A maximum zone-centre phonon frequency without LO shift of 165 cm⁻¹, within 30 cm⁻¹, is looked for among 17 crystals that contain calcium. Candidates are calculated singly with SevenNet-l3i5 in SevenNet 0.13.0.

From earlier calculations, the following values of bulk modulus are available for the candidates:

| candidate | bulk modulus (GPa) |
|---|---|
| CaHgF4 (Cmmm) | 61 |
| CaZrAu2Sn2 (R3m) | 67 |
| Ca2In2O5 (Pmm2) | 84 |
| Ca2TiVO6 (P4/mmm) | 172 |
| BaCaFe2O6 (P4/mmm) | 118 |
| Ca6Ti2ZnCoO12 (R32) | 110 |
| CaZn2SnO4 (C2/m) | 82 |
| SrCa2Sb2 (P-3m1) | 33 |
| CaZn2Ga2 (P4/nmm) | 58 |
| SrCaFe2O6 (P4/mmm) | 122 |
| Sr2CaSn3O9 (P4/mmm) | 145 |
| Ca3MnO4 (P4/mmm) | 111 |
| CaCdGeP2 (P6_3mc) | 41 |
| Ca2MgTeO6 (Fm-3m) | 128 |
| CaLi2ZrS4 (Pc) | 52 |
| Ca2TiNbO6 (P4/mmm) | 174 |
| Ca2SiCO6 (R32) | 66 |

For crystals that contain calcium, earlier results indicate that the maximum zone-centre phonon frequency without LO shift is mostly higher when the bulk modulus is higher. This trend was applied when selecting candidates.

For Ca2SiCO6, the first candidate, a maximum zone-centre phonon frequency without LO shift of 1330 cm⁻¹ is calculated. The value lies above the target, and a candidate with a lower bulk modulus is taken: SrCa2Sb2 (33 GPa), which gives 166 cm⁻¹. The target of 165 cm⁻¹ is met within the tolerance, so this crystal is the one that was looked for.